**Ionisation energy across films with (010) faces: finding a suitable candidate**

We look among 15 films with (010) faces for one with an ionisation energy of 4.903 eV, to within 0.090 eV. Each candidate is calculated separately with HSE06@PBE in GPAW 26.7.0. Keep in mind that the geometries come from an earlier relaxation with PBE.

Earlier calculations give the following values of band gap for the candidates:

```
candidate,crystal structure,film,band gap (eV)
YInB2N4(010),Cm,4.3 Å,1.70
Al6SbAs4P(010),Cm,18.4 Å,1.46
MgSiN2(010),Pna2_1,16.2 Å,4.27
MgZnO2(010),Cm,5.0 Å,3.79
InAlN2(010),Pmc2_1,17.4 Å,1.98
Ga2Te3(010),Cc,12.9 Å,1.18
AlGa3AsP3(010),Cm,3.9 Å,2.63
MgBe3O4(010),Cm,4.3 Å,5.25
Ga3As2P(010),Imm2,12.0 Å,1.65
Ge2SnTe3(010),Cm,4.3 Å,0.96
GaInAsP(010),Pmc2_1,14.3 Å,1.30
Ga2S3(010),Cc,13.1 Å,2.73
GeSnTeS(010),Cm,4.2 Å,1.70
Al2GaIn2P5(010),Cm,4.0 Å,2.73
AlGa2SbPN(010),–,"7 Å, Sb at the surface",2.17
```

In earlier results for films with (010) faces, candidates with a larger band gap mostly showed a higher ionisation energy. That trend guides the selection here. Run 1: AlGa3AsP3(010), giving 6.063 eV. That is above the target, so the next candidate should have a smaller band gap: Ga2Te3(010), whose band gap is 1.18 eV. It gives 5.308 eV. Since the value is too high, the next choice is Ge2SnTe3(010), whose band gap of 0.96 eV is smaller. It yields 4.861 eV. This crystal meets the target of 4.903 eV within the tolerance, so it is the one we were looking for, found after three runs.